Target: an effective hole mass of 1.772 mₑ, within 0.070 mₑ, among 14 crystals of space group C2/m. Candidates are computed one by one using PBEsol in SIESTA 5.4.2. Prior to these runs, each structure was relaxed with PBE. The band gap of each candidate is known from earlier calculations and listed below.

```
candidate	band gap (eV)
Sc2AlN3	0.4
Al2Ga2SiO8	3.1
HfPt2SnS8	0.5
Zn2As2O7	1.8
YAl3N4	1.7
Ba2YCu5S6	0.9
ScAlO3	3.9
ZrPt2SnS8	0.4
Zn2P2O7	3.7
Al5InN6	3.2
Ca4TeCI2	1.0
Al2GaIn3N6	1.0
YAl5N6	1.7
LaY5Nb2O14	2.9
```

Earlier results for crystals of space group C2/m show that those with a larger band gap mostly have a larger effective hole mass, which guides the choice. For Sc2AlN3, the first candidate, the result is 0.439 mₑ. Below the target, hence Zn2As2O7 next, whose band gap of 1.8 eV is larger. Result: 1.764 mₑ. The target, 1.772 mₑ, is met within tolerance, so the search ends with this crystal after two runs.